### Solution: choosing among point defects in crystals that contain tungsten by change in volume per atom

We look among 9 point defects in crystals that contain tungsten for one with a change in volume per atom of -0.830 %, within 0.100 %. Each candidate is calculated separately with rev-vdW-DF2 in CP2K.

The table below lists the distance to the site's neighbours for each candidate, taken from earlier calculations.

```json
[
  {"candidate": "W3MoTe8", "crystal structure": "Pm", "defect": "12.5% Br", "mean distance to neighbours (Å)": 2.81},
  {"candidate": "TaWSeS3", "crystal structure": "P3m1", "defect": "As-doped, cell of 24 atoms", "mean distance to neighbours (Å)": 2.56},
  {"candidate": "W4SeS7", "crystal structure": "Pm", "defect": "14.3% P", "mean distance to neighbours (Å)": 2.43},
  {"candidate": "TiWTe4", "crystal structure": "P-6m2", "defect": "6.25% Bi", "mean distance to neighbours (Å)": 3.05},
  {"candidate": "HfWS4", "crystal structure": "P-6m2", "defect": "25% P", "mean distance to neighbours (Å)": 2.73},
  {"candidate": "NbWTe2S2", "crystal structure": "P-6m2", "defect": "25% P", "mean distance to neighbours (Å)": 2.46},
  {"candidate": "TaWSe2S2", "crystal structure": "P3m1", "defect": "25% P", "mean distance to neighbours (Å)": 2.32},
  {"candidate": "TaW3Se8", "crystal structure": "Pmm2", "defect": "12.5% Bi", "mean distance to neighbours (Å)": 3.04},
  {"candidate": "Pt2WMo", "crystal structure": "Pmm2", "defect": "25% Au", "mean distance to neighbours (Å)": 2.81}
]
```

In earlier work on point defects in crystals that contain tungsten, crystals with a larger distance to the site's neighbours mostly had a larger change in volume per atom. We rely on this trend, within point defects in crystals that contain tungsten, to pick the next candidate.

We start with As-doped TaWSeS3 and obtain 0.593 %. The value exceeds the target, so W4SeS7 with 14.3% P, with a smaller distance to the site's neighbours of 2.43 Å, comes next and gives -1.064 %. A linear estimate from the last two points suggests a distance to the site's neighbours near 2.45 Å. The closest remaining candidate is NbWTe2S2 with 25% P, at 2.46 Å, which gives -0.814 %. That makes it the crystal we set out to find.